Which share of Ru replaced by Ir brings the mean nearest-neighbour distance of Ru3WO8 (P2/m) to 1.9754 Å, within 0.0010 Å? Calculations with PET-OMat-S, carried out in UPET, settle this. The available runs are limited to 0, 33.3, 66.7 and 100 %.

A first calculation at 0 % gives 1.9604 Å. With the first run at the edge of the range and its value too low, one side of the range is closed. The next run is at 33.3 %. Its value is 1.9699 Å. By a linear estimate, the target lies at about 53 %. The closest setting we can use is 66.7 %, which gives 1.9756 Å. This lies within the tolerance. The search ends here.